### Tuning the density of BaSrBi6 (P4/mmm) through the share of Bi replaced by Sb

The question is at what share of Bi replaced by Sb the density of BaSrBi6 (P4/mmm) equals 9.61 g/cm³, give or take 0.10 g/cm³. Each run is a PBEsol calculation in VASP. The choice is limited to 0, 16.7, 50, 83.3 and 100 %. Settings in between can't be run.

At 100 %, the result is 6.88 g/cm³. We started at the end of the range, and the result came out too low. That leaves settings on one side only. Next is 83.3 %, which gives 7.36 g/cm³. The last two runs, joined by a straight line, point to about 5 %. So the next run is at 0 %, the nearest setting available, and it gives 9.62 g/cm³. That is within the tolerance, so the search stops here.